You wanted to know at which share of Hf replaced by Ti La2Hf2O7 (Fd-3m) has a density of 5.77 g/cm³, to within 0.10 g/cm³. I ran PBEsol in Quantum ESPRESSO at several settings to find out. The setup allows runs at 0, 25, 50, 75 and 100 %, but not at any other setting.

The first run, at 0 %, gave 8.14 g/cm³. After the first result came back too high at an end of the range, the search could only go one way. 50 % was next in line and returned 7.03 g/cm³.

Right direction, not far enough. Going on to 100 % gave 5.81 g/cm³. Since that falls inside the tolerance, no further runs were needed. In total it took three runs.